Using r2SCAN in GPAW, we calculate the band gap of 12 crystals of space group Pmn2_1 in sequence until one reaches 0.80 eV within 0.10 eV.

The mean atomic mass of each candidate is already known and listed below.

```
candidate	mean atomic mass (u)
TaNbO5	50.55
AlInAs2	72.91
CuAgSb2S4	67.90
NiPtGe	108.80
GaAlAs2	61.64
Al2AsP	39.96
K3AuSi3Ge	58.89
InCoAuBi	144.93
NiPdSiGe	66.46
InHO2	36.96
TaNb2N3	68.13
CuAgSb2Se4	91.35
```

For crystals of space group Pmn2_1, a smaller band gap has mostly been found together with a higher mean atomic mass, and the selection relies on this.

The first candidate is CuAgSb2S4, with a band gap of 0.95 eV. Since the value lies above the target, we choose AlInAs2, a crystal with a higher mean atomic mass (72.91 u). It returns 1.14 eV. The rule of thumb fails for AlInAs2, whose result moved away from the target. The mean atomic mass alone does not decide the outcome. To lower the result, the search moves to a higher mean atomic mass with CuAgSb2Se4 (91.35 u), which gives 0.76 eV. With the target of 0.80 eV met, this crystal is the one sought, found after three runs.